## Which of the crystals that contain arsenic meets a target estimated Vickers hardness

The aim is to find, among 11 crystals that contain arsenic, one with an estimated Vickers hardness of 3.73 GPa, within 0.10 GPa. Candidates are calculated one by one with PBEsol in the unnamed code.

Earlier calculations give the formation energy of each candidate:

| candidate | formation energy (eV/atom) |
|---|---|
| Ga3In3Sb5As (Cm) | -0.105 |
| AlAs (wurtzite) | -0.434 |
| Al5SbAs3P (R3m) | -0.367 |
| Al4In2Sb4AsP (Cm) | -0.123 |
| Al2InSb2As (Cm) | -0.169 |
| In6SbAs4P (Cm) | -0.157 |
| Al3As2P (Cmc2_1) | -0.480 |
| Al2In2SbAsP2 (Pmm2) | -0.252 |
| AlGa5As5P (P3m1) | -0.333 |
| AlGa3As2P2 (Pm) | -0.396 |
| AlGa3In2As6 (P3m1) | -0.268 |

Among crystals that contain arsenic, earlier results link a higher formation energy to a lower estimated Vickers hardness in most cases. The search uses this. First calculated is AlGa3In2As6: 5.02 GPa. This is too high, so the next candidate has a higher formation energy: Al4In2Sb4AsP, at -0.123 eV/atom. It gives 4.04 GPa. Above the target. Next is Ga3In3Sb5As, whose formation energy is higher at -0.105 eV/atom, giving 3.79 GPa. This crystal fits the target, and no further candidates are needed.